Among 9 crystals of space group R3m, which one reaches a band gap of 0.97 eV within 0.10 eV? HSE06 calculations in VASP test one candidate at a time. All structures come from an earlier relaxation with PBEsol.

Known values of the mean atomic mass for all candidates:

| candidate | mean atomic mass (u) |
|---|---|
| Ge2TeS | 76.2 |
| YInTeSe | 102.6 |
| CaTi2PbO6 | 43.9 |
| Hg4SnTeS4 | 117.7 |
| B4Sb2AsP | 49.1 |
| Hg4PbTe4Se | 159.9 |
| TlCdSbS | 117.7 |
| Si4GeC5 | 24.5 |
| AlInBi2 | 139.9 |

For crystals of space group R3m, earlier results link a higher mean atomic mass to a smaller band gap in most cases. The choice of the next candidate follows this trend.

Starting with Hg4SnTeS4, the result is 0.00 eV.

Too low, so the search moves to a lower mean atomic mass. The choice is Ge2TeS, with 76.2 u, which gives 0.55 eV.

The last two results, joined by a straight line, call for a mean atomic mass near 44.5 u. Among those left, CaTi2PbO6 (43.9 u) is closest. It gives 3.63 eV.

To lower the result, a crystal with a higher mean atomic mass is taken: B4Sb2AsP (49.1 u). Its result is 1.11 eV.

After four runs, no crystal has been found. The results and the guiding rule place the mean atomic mass of the wanted crystal between 49.1 u and 76.2 u. None of the remaining candidates has a mean atomic mass in this interval. The nearest value, 1.11 eV, belongs to B4Sb2AsP.